# Finding the biaxial strain in the (001) plane that gives CsAlO2 (Fd-3m) the volume per atom we want

Our task is to find the biaxial strain in the (001) plane at which CsAlO2 (Fd-3m) has a volume per atom of 16.84 Å³, within 0.02 Å³. We shall do this by running PBEsol calculations in VASP 6.6.1. Only the following settings are available for the runs: -1, 0, +1 and +2 %.

At 0 %, the first run comes out at 16.73 Å³. At the moment the value is too low. It helps to recall that stretching a crystal usually gives it more volume. Following this, we choose +1 %, and the result is 16.85 Å³.

We have found it: +1 % gives 16.85 Å³, close enough to 16.84 Å³. If we interpolate between runs, the value would be exactly 16.84 Å³ at roughly +0.92 %.